Using GPAW with PBEsol, we search for the biaxial strain in the (001) plane at which the density of ScTaAl2 (Pmn2_1) equals 6.396 g/cm³ within 0.010 g/cm³. Calculations are possible at -2, -1, 0, +1 and +2 %, but not at any setting in between.

The first run, at 0 %, gives 6.329 g/cm³. The current value is too low, and stretching a crystal usually lowers its density. This points towards −1 %, where the result is 6.399 g/cm³.

This result is close enough to the target, so no further runs are needed. By interpolation between the runs, the setting for exactly 6.396 g/cm³ is about −0.96 %.